A crystal with a chosen formation energy among crystals that contain barium

I ask which of 11 crystals that contain barium has a formation energy of -0.7137 eV/atom, within 0.1000 eV/atom, and calculate the formation energy for one candidate at a time with r2SCAN in VASP. The following table collects the mean nearest-neighbour distances of the candidates, taken from earlier calculations.

| candidate | structure | mean nearest-neighbour distance (Å) |
|---|---|---|
| BaSrCd4As4 | P-3m1 | 2.846 |
| Ba2ScNbO6 | P4/mmm | 2.173 |
| BaMgAsF | P4/nmm | 2.664 |
| Ba2AgSbO6 | I4/m | 2.157 |
| BaNa6Sb | R-3m | 3.341 |
| BaSr3Zr2O8 | Amm2 | 2.193 |
| Ba3HfTi2O9 | Amm2 | 2.108 |
| BaCd2P2 | P-3m1 | 2.789 |
| Ba2WTeO8 | I-4 | 1.965 |
| BaSrTi2O6 | Fm-3m | 2.146 |
| BaCaSnO4 | Cmc2_1 | 2.168 |

I choose candidates with the help of earlier results for crystals that contain barium: in these, the mean nearest-neighbour distance and the formation energy mostly rise together, so a larger mean nearest-neighbour distance points to a higher formation energy. For BaNa6Sb, the first candidate, the result is -0.1823 eV/atom. Too high. I therefore pick BaSrCd4As4, whose mean nearest-neighbour distance is smaller at 2.846 Å, and obtain -0.7940 eV/atom. The search is complete after two runs, since this is the crystal sought.